At what pressure does the minimum direct gap of NaI (rock salt) come to 4.96 eV, within 0.02 eV? To find out, we ran HSE06@PBE calculations in GPAW at several settings. The crystal structures used here had been relaxed beforehand with PBEsol. Runs are only possible at the following settings: 0, 0.5, 1, 1.5 and 2 GPa.

A first run at 0 GPa comes out at 4.65 eV. Since the extreme setting we began with gave a value that was too low, the search could only proceed in one direction. Running 0.5 GPa next gave 4.74 eV. Drawing a straight line through the last two results puts the target near 1.72 GPa, so we run at 1.5 GPa, the closest setting available, and get 4.90 eV. The linear estimate from the last two runs is about 1.87 GPa. The closest setting we can use is 2 GPa, which yields 4.97 eV. This meets the tolerance, and the search is finished.